# Finding the strain along [111] under uniaxial stress that gives CsPbBr3 (cubic perovskite) the wanted volume per atom

We want to find the strain along [111] under uniaxial stress that brings the volume per atom of CsPbBr3 (cubic perovskite) to 43.570 Å³, within 0.010 Å³. The volume per atom is calculated with MACE-MPA-0, using MACE 0.3.16. Calculations can be run only at the following settings: -1.6, -0.8, 0, +0.8 and +1.6 %.

The first run, at +1.6 %, gives 43.602 Å³.
So far the result is too high. It is known that stretching a crystal usually gives it more volume, and this points to +0.8 % as the next setting. That run gives 43.541 Å³.
The target of 43.570 Å³ falls between the results of neighbouring settings +0.8 % and +1.6 %. Neither of these is within the tolerance, and there is no setting in between, so the search stops here. The closer of the two is +0.8 %, with 43.541 Å³. On a straight line between the two results, 43.570 Å³ would be reached at about +1.18 %.